The question is which pressure brings the density of CaH2 (fluorite) to 1.867 g/cm³, within 0.008 g/cm³. It is answered with PBEsol in GPAW. The data set covers 0, 1.5, 3 and 4.5 GPa and no other settings.

We start at 0 GPa. This gives 1.811 g/cm³. The value so far is too low. Since pressure raises the density, the next run uses 3 GPa. It gives 1.919 g/cm³. Drawing a straight line through the last two results puts the target near 1.6 GPa. The closest setting we can use is 1.5 GPa. The result is 1.867 g/cm³. This is within the tolerance. The search ends here.